**Searching crystals that contain molybdenum for a target formation energy**

Calculations with PBEsol in VASP are run on one candidate at a time to find which of 12 crystals that contain molybdenum has a formation energy of -0.7881 eV/atom, within 0.0400 eV/atom.

Earlier calculations give the volume per atom of each candidate, and these values are listed in the following table.

| candidate | structure | volume per atom (Å³) |
|---|---|---|
| MoP2 | P6_3/mmc | 14.8 |
| WMo3N2 | Imm2 | 11.9 |
| WMo2Si6 | Immm | 13.3 |
| ZrNb2MoN4 | P2/m | 10.7 |
| CrW2MoO12 | Amm2 | 13.6 |
| Mo6O | P-31m | 14.1 |
| Ta2W3MoB2P2 | Pm | 13.1 |
| Ti2Mo2CN | Cmmm | 12.3 |
| Mo2Si3Ge | Amm2 | 13.7 |
| ZrCo4Mo | F-43m | 12.3 |
| TiNbMo2 | C2/m | 15.8 |
| Zr2HfMoC2N2 | Cm | 12.1 |

Since earlier results for crystals that contain molybdenum show that those with a larger volume per atom mostly also have a higher formation energy, the volume per atom served as a guide in choosing the next candidate.

1. The first candidate is WMo2Si6, which gives -0.5528 eV/atom.
2. The result is too high. A crystal with a smaller volume per atom is chosen next, namely Ta2W3MoB2P2, with 13.1 Å³, and the calculation gives -0.4060 eV/atom.
3. The result for Ta2W3MoB2P2 moved away from the target, against the rule of thumb, which shows that the volume per atom is not all that matters. The search continues from here. To bring the value down, the search turns to Zr2HfMoC2N2, which has a smaller volume per atom of 12.1 Å³. Its result is -0.8054 eV/atom.

With this the search ended, since this crystal meets the target of -0.7881 eV/atom, after three runs in total.